## Exercise: tuning the band gap of ScInCu2O4 (P-3m1) through the biaxial strain in the (11-20) plane

Our target is a band gap of 0.57 eV for ScInCu2O4 (P-3m1), with a tolerance of 0.01 eV. The quantity to vary is the biaxial strain in the (11-20) plane. Calculations are done with PBE in VASP. Runs are possible only at the settings -0.75, 0, +0.75 and +1.5 %.

Step 1: run at −0.75 %. The value is 0.67 eV.

The first setting lies at the end of the range. Its value is too high. So the search continues on the one side that is left, with +0.75 %. This gives 0.57 eV. The result at +0.75 %, 0.57 eV, is close enough to 0.57 eV. We stop after two runs.